At what biaxial strain in the (0001) plane does the mean nearest-neighbour distance of Sn2SeS3 (P3m1) reach 2.5943 Å within 0.0020 Å? Runs with PBE+D3(BJ) in VASP 6.6.1 settle this. Calculations are available only at -3.6, -2.4, -1.2 and 0 %, so the answer must be chosen from these settings.

In the first run, at 0 %, the value obtained is 2.6115 Å. Because stretching a crystal usually moves its atoms apart, a value that is too high calls for a move to −1.2 %. That setting gives 2.5994 Å. The change was in the right direction yet fell short, and −3.6 % is tried next, with 2.5757 Å as the result. Between −3.6 % and −1.2 % the value passes the target, so the search continues at −2.4 %, which gives 2.5874 Å. With 2.5943 Å lying between the results for the adjacent settings −2.4 % and −1.2 %, and neither result within the tolerance, no setting qualifies. The result for −1.2 %, 2.5994 Å, is the closest. Linear interpolation suggests about −1.7 % as the setting that would reach the target.